### Picking a crystal with a set ionisation energy from films with (110) faces

To find a crystal among 12 films with (110) faces with an ionisation energy of 5.0 eV (within 0.1 eV), I calculated candidates one at a time using PBE in CP2K 2026.2. The crystal structures had been relaxed with PBEsol before these calculations.

Earlier calculations give the band gap of every candidate, listed below.

| candidate | crystal structure | film | band gap (eV) |
|---|---|---|---|
| LiF(110) | rock salt | 21.3 Å | 6.348 |
| GeSnO4(110) | I4_1md | 4.6 Å | 1.999 |
| GaAlP2(110) | I-42d | 3.9 Å | 2.070 |
| HfTiO4(110) | I4_1md | 4.7 Å | 3.862 |
| ZrO2(110) | I4_1/amd | 7.1 Å | 3.301 |
| Mg5Zn2O7(110) | – | 10 Å, Zn at the surface | 1.230 |
| CdTe(110) | zinc blende | 6.9 Å | 1.700 |
| InSb(110) | zinc blende | 9.2 Å | 0.742 |
| LiVF4(110) | I4_1/a | 6.9 Å | 0.952 |
| Pb5Te4Se(110) | I4/mmm | 6.4 Å | 0.845 |
| GaN(110) | zinc blende | 8.0 Å | 1.546 |
| MgSiN2(110) | I-42d | 9.8 Å | 2.680 |

Going by earlier results for films with (110) faces, those with a larger band gap mostly have a higher ionisation energy. This guides which one to try.

First up is CdTe(110), which gives 5.2 eV. That is too high, so a crystal with a smaller band gap comes next: GaN(110), whose band gap is 1.546 eV. It gives 5.8 eV. That moved away from the target for GaN(110), so the rule based on band gap clearly has limits. To bring the value down, InSb(110) is next, as its band gap is smaller (0.742 eV). The result is 4.5 eV. The last two results, joined by a straight line, reach the target at a band gap of about 1.051 eV. So next is LiVF4(110), with 0.952 eV, giving 5.0 eV. It falls within the tolerance, so the crystal has been found.